Matching a target minimum direct gap within crystals that contain germanium

10 crystals that contain germanium are candidates. Target minimum direct gap: 3.28 eV, within 0.09 eV. Each is calculated in turn with PBEsol in Quantum ESPRESSO. Before these runs, each structure was relaxed with r2SCAN.

Mean atomic mass is known for all candidates and listed here:

```
candidate    structure  mean atomic mass (u)
SiGeSnS6            Cc                    46
In2SiGeO7           Cm                    40
Zn2GeSnO6           R3                    42
Ge2Sb2Te3S2         Cm                    93
SiGe5N8          F-43m                    36
SiGe3              R3m                    61
Ge3N2O3         Cmc2_1                    37
Sc2Ge2Te3S2         Cm                    76
Si5Ge7N16           P1                    31
GeSn3O8           Pmmm                    46
```

Earlier results for crystals that contain germanium show that those with a higher mean atomic mass mostly have a smaller minimum direct gap. This guides the choice. Start with Ge2Sb2Te3S2. Its minimum direct gap is 0.31 eV. That is too low, so the next candidate has a lower mean atomic mass: SiGe5N8, with 36 u. It gives 1.94 eV. The value lies below the target, and a candidate with a lower mean atomic mass is taken: Si5Ge7N16 (31 u), which gives 3.34 eV. This is the crystal sought, found after three runs.